Sb2Te3 (single layer): the share of Te replaced by S required for a prescribed band gap

We sought the share of Te replaced by S at which the band gap of Sb2Te3 (single layer) reaches 0.79 eV, within 0.01 eV, using PBE calculations in VASP 6.6.1. Runs can be carried out only at 0, 16.7, 41.7, 75 and 100 %, with no intermediate settings.

The search starts at 16.7 % with a result of 0.77 eV. This is too low, and since a single run does not show which direction to take, a second run was made at 41.7 %, giving 0.79 eV. The target is met at 41.7 %, where we obtain 0.79 eV, after a total of two runs.